The goal is a band gap of 1.05 eV, within 0.10 eV. The candidates are 10 films with (001) faces. We compute them one by one using r2SCAN in the unnamed code.

First, the known values. Earlier calculations give each candidate's mean nearest-neighbour distance, as listed here.

```
candidate	crystal structure	film	mean nearest-neighbour distance (Å)
MoPbO4(001)	I4_1/a	12.0 Å	1.89
NaIO4(001)	I4_1/a	8.5 Å	1.89
Cu(001)	fcc	3.6 Å	2.46
Ni3Te2(001)	P2_1/m	15.2 Å	2.49
RuS2(001)	Pa-3	8.4 Å	2.21
WPbO4(001)	I4_1/a	14.9 Å	1.91
Ca2PN3(001)	Cmce	16.8 Å	1.89
Ta2NbSi2Ge4(001)	–	13 Å, Ge at the surface	2.62
MgAl2Cu(001)	Cmcm	3.5 Å	2.51
Cu2Ag2SnSb(001)	–	13 Å, Sb at the surface	2.71
```

Here is a rule of thumb for films with (001) faces. When the mean nearest-neighbour distance is larger, the band gap is mostly smaller. Earlier results support this, and we use it to choose. The search begins with MoPbO4(001). Its band gap is 2.95 eV. Above target. We go to RuS2(001), with its larger mean nearest-neighbour distance of 2.21 Å, and get 1.08 eV. This meets 1.05 eV within the tolerance. So the search has found its crystal.